Tuning the density of SrSe (rock salt) by pressure

SrSe (rock salt): which pressure gives a density of 4.67 g/cm³, to within 0.02 g/cm³? Calculations with optB88-vdW in SIESTA 5.4.2 should answer this. Only 0, 1, 2 and 4 GPa can be run, and nothing else is available.

Began at 0 GPa and got 4.48 g/cm³. 1 GPa next, because the value is too low and pressure raises the density. Result: 4.57 g/cm³. Drawing a straight line through the last two points puts the target near 2.1 GPa. The closest setting on offer is 2 GPa. Result: 4.66 g/cm³. This is close enough to 4.67 g/cm³, so the search ends here, after three runs.